A density of 4.0 g/cm³, within 0.3 g/cm³, is the target of this search among 9 crystals that contain silicon. For each candidate, the density is obtained from a separate PBEsol calculation in GPAW 26.7.0.

For all candidates, the mean atomic mass is available in advance, as listed below.

```
candidate	structure	mean atomic mass (u)
ZrTiTa2Si4	Pmm2	76.67
PtRuSiGe	Pmn2_1	99.22
SiGeSnO6	P1	35.05
Si6Ge2Sn3C	Cm	56.83
Si3Sn2C3	Cm	44.71
TiNiSi2	P4/mmm	40.68
Hf2Si	I4/mcm	128.35
VCr3Si4	R3	39.91
CsRbLa2Si8	C2	60.07
```

In earlier results for crystals that contain silicon, the density is mostly higher when the mean atomic mass is higher. The selection of candidates is based on this.

The first candidate is PtRuSiGe, for which a density of 11.2 g/cm³ is obtained. The last result exceeds the target. A candidate with a lower mean atomic mass is therefore calculated: SiGeSnO6 (35.05 u), which yields 4.0 g/cm³. The search ends here, since this crystal reaches the target of 4.0 g/cm³ within the tolerance after two runs.